The aim is to find the biaxial strain in the (11-20) plane at which GaInAsN (R3m) has a Fermi velocity of 4.456 ×10⁵ m/s, within 0.004 ×10⁵ m/s. The Fermi velocity is calculated with LDA in VASP. Only the settings -1, 0, +1 and +2 % are accessible to the calculations.

Starting point: +2 %, with a result of 4.742 ×10⁵ m/s.

The first run used the outermost setting and gave a value that is too high. Only settings on one side remain, so the next run uses 0 %. It gives 4.463 ×10⁵ m/s.

Continuing in the same direction, the next run is at -1 %. It gives 4.453 ×10⁵ m/s.

That lies within the tolerance, so no further run is needed. Total: three runs.

The table below lists all runs described above in the order in which they were carried out.

```
strain (%)  mean Fermi velocity (×10⁵ m/s)
2                                    4.742
0                                    4.463
-1                                   4.453
```